Runs with PBEsol in VASP were used to locate the biaxial strain in the (0001) plane at which the volume per atom of MgS (P6_3mc) equals 23.278 Å³ to within 0.080 Å³. The set of possible settings is fixed: -3, -1.5, 0, +1.5 and +3 %.

I started at −1.5 %, which gives 22.154 Å³. So far the value is too low. The next setting follows from the fact that stretching a crystal usually gives it more volume, which points to 0 %. Its result is 22.540 Å³.

The straight line through the two most recent points crosses the target at about +2.9 %. Running at +3 %, the nearest option, gives 23.270 Å³. With this result inside the tolerance, the search is complete after three runs.